**Choice of thickness of a hydrogen-capped film with (110) faces for a set electron affinity of SiGe2Sn (I-42d)**

This entry seeks the thickness of a hydrogen-capped film with (110) faces at which SiGe2Sn (I-42d) has an electron affinity of 3.456 eV. A deviation of 0.030 eV is accepted. The runs use PBEsol in SIESTA. The permitted settings are 4.1, 6.2, 8.2 and 10.3 Å. Runs at other settings are not possible.

The first run, at 4.1 Å, gives 2.926 eV. The opening run used the extreme setting at one end. Its value lay below the target. The remaining candidates all lie on one side of it. Of these, 8.2 Å comes next. It yields 3.314 eV. The trend is right but incomplete. The run at 10.3 Å, further along, gives 3.443 eV. The tolerance is met. The search is complete after three runs.